# Among crystals that contain chromium: finding a crystal with a given Young's modulus

The question was which of 11 crystals that contain chromium had a Young's modulus of 60.63 GPa, within 7.00 GPa. We calculated the Young's modulus one candidate at a time, with SevenNet-0 in SevenNet.

Earlier work had computed the volume per atom for all candidates. The values follow.

```json
[
  {"candidate": "NbCrMoN3 (Imm2)", "volume per atom (Å³)": 10.265},
  {"candidate": "CrHO2 (Pnma)", "volume per atom (Å³)": 8.587},
  {"candidate": "ZrTiCrN3 (I4mm)", "volume per atom (Å³)": 10.439},
  {"candidate": "Nb2Cr2CN (P4mm)", "volume per atom (Å³)": 11.314},
  {"candidate": "Cr2GaAuO4 (C2/m)", "volume per atom (Å³)": 11.986},
  {"candidate": "MnCr4FeS8 (F-43m)", "volume per atom (Å³)": 17.899},
  {"candidate": "Na2CrCoO4 (P-3m1)", "volume per atom (Å³)": 10.698},
  {"candidate": "Ti2CrN3 (Immm)", "volume per atom (Å³)": 9.310},
  {"candidate": "TiCrB3 (Cmcm)", "volume per atom (Å³)": 8.650},
  {"candidate": "Sr2CrHgS4 (P4/mmm)", "volume per atom (Å³)": 27.510},
  {"candidate": "CrMoN2 (P3m1)", "volume per atom (Å³)": 9.732}
]
```

For crystals that contain chromium, earlier data linked volume per atom and Young's modulus. A larger volume per atom mostly came with a lower Young's modulus. That guided which candidate we tried.

1. Ti2CrN3 was calculated first. The Young's modulus was 227.16 GPa.
2. This was too high. We picked MnCr4FeS8, with a larger volume per atom of 17.899 Å³. The result was 60.32 GPa.

That was within the tolerance, so this crystal was the one sought. No more crystals were tried.